The band gap of Si (P6_3/mmc) depends on the biaxial strain in the (0001) plane. Runs with PBEsol in ABINIT 10.8.3 are used to find where it comes to 0.279 eV, within 0.005 eV. Runs can only be done at 0, +1.5, +3 and +4.5 %. Nothing in between is available.

The search begins at 0 %, with a result of 0.292 eV. With the first run at an extreme setting giving too high a value, there was only one way to go, and +1.5 % was run next, giving 0.280 eV. That is close enough to the target of 0.279 eV, so the search stops here after two runs.